Calculations with PBE in Quantum ESPRESSO, made for one candidate at a time, are to find which of 17 crystals that contain cadmium has a formation energy of −0.95 eV/atom, within 0.09 eV/atom.

From earlier calculations, the mean nearest-neighbour distances of the candidates are as follows.

```
candidate    structure  mean nearest-neighbour distance (Å)
Cd2Hg2Te3Se       Pmm2                                 2.79
Y2ZrCdO6        P2_1/c                                 2.16
Al6Cd4SO12       I-43m                                 1.89
RbCdHg3As3        Pmm2                                 2.89
BeCdO2            P3m1                                 1.79
Zn3CdTe4          P3m1                                 2.70
Ti4AlCdC2        P-6m2                                 2.33
Sc2CdS4            I-4                                 2.47
Be4CdSe5         I-4m2                                 2.30
CdAu2Pt2Ge       P-6m2                                 2.72
ZnCd2Te3          P3m1                                 2.77
Na2CdPb          F-43m                                 3.26
MgCdSeS           Pmm2                                 2.54
Ba2CdOsO6        Fm-3m                                 2.18
AlInCdO4          Imma                                 2.03
Sr2Cd5Co5        P-6m2                                 2.65
CdPbTe2         Pmn2_1                                 2.95
```

Among crystals that contain cadmium, a larger mean nearest-neighbour distance has mostly gone together with a higher formation energy in earlier results, and the choice of candidates follows this trend. Na2CdPb is taken first, with a result of −0.16 eV/atom. The value exceeds the target, so the search moves to a smaller mean nearest-neighbour distance, taking RbCdHg3As3 (2.89 Å). Its result is −0.04 eV/atom. With RbCdHg3As3, the value moved away from the target instead of toward it. Evidently the mean nearest-neighbour distance is not the only factor, and the search goes on. To bring the value down, a crystal with a smaller mean nearest-neighbour distance is needed. Sc2CdS4, with 2.47 Å, gives −1.35 eV/atom. A straight line through the last two results puts the target at a mean nearest-neighbour distance of about 2.60 Å. Among the crystals left, Sr2Cd5Co5 comes nearest, with 2.65 Å, and it gives 0.14 eV/atom. By a linear estimate, a mean nearest-neighbour distance of about 2.52 Å should meet the target. Among the remaining crystals, MgCdSeS lies nearest with 2.54 Å. Its result is −0.98 eV/atom. This meets the target: MgCdSeS gives −0.98 eV/atom, close enough to −0.95 eV/atom.